Using UPET with PET-OMat-S, runs at several values of the strain along [001] under uniaxial stress are made until the mean nearest-neighbour distance of Fe (bcc) is within 0.001 Å of 2.459 Å. Runs are available only at the following settings: -2.4, -1.2, 0, +1.2 and +2.4 %.

A first run at 0 % yields 2.455 Å.

The value so far is too low. Since stretching a crystal usually moves its atoms apart, the next setting to try is +1.2 %, and it gives 2.459 Å.

That is within the tolerance of the target, so the search ends after two runs in total.